### Crystals that contain caesium: a search by effective hole mass

Goal: an effective hole mass of 0.772 mₑ, within 0.100 mₑ. Candidates: 17 crystals that contain caesium. Method: PBE in SIESTA, one candidate per run. Earlier calculations provide the band gap. The table shows it for each candidate.

| candidate | band gap (eV) |
|---|---|
| CsAlH4 (Cmc2_1) | 2.89 |
| CsInCl2 (Cmcm) | 1.82 |
| Cs2Y2Cd2TeSe5 (Amm2) | 2.03 |
| Cs2S3 (Cmc2_1) | 1.33 |
| Cs2SnPbI5Cl (Pmmm) | 0.99 |
| CsRbLu2Se4 (C2/m) | 1.96 |
| CsKTeCl6 (F-43m) | 2.49 |
| Cs4ICl3 (Im-3m) | 4.67 |
| Cs2Y2Cd2Te5Se (Amm2) | 1.54 |
| Cs5ICl4 (P4/mmm) | 4.27 |
| Cs2NaTaS4 (Fddd) | 2.80 |
| CsScSO (Pmm2) | 1.30 |
| Cs2Sn2Br3Cl3 (P-4m2) | 0.81 |
| CsGeI3 (P4/mbm) | 0.64 |
| Cs4I3Cl (Im-3m) | 4.07 |
| Cs2CdPbBr6 (P4/mmm) | 1.43 |
| Cs2BrClO6 (Cm) | 3.71 |

The rule for crystals that contain caesium is simple. A larger band gap mostly comes with a larger effective hole mass. So band gap guides the search. Start with CsAlH4. The result is 0.911 mₑ. Above the target. The next candidate, Cs2NaTaS4, has a smaller band gap of 2.80 eV. It gives 3.019 mₑ. The result for Cs2NaTaS4 moved away from the target. This goes against the rule of thumb. So the band gap is not all that counts. The search goes on. Since the value was above the target, the search moved to a smaller band gap with CsGeI3, at 0.64 eV, which gave 0.077 mₑ. Draw a straight line through the last two results. It meets the target at a band gap of about 1.15 eV. So we try CsScSO, whose band gap is 1.30 eV. It gives 0.817 mₑ. This crystal matches the target. The search ends.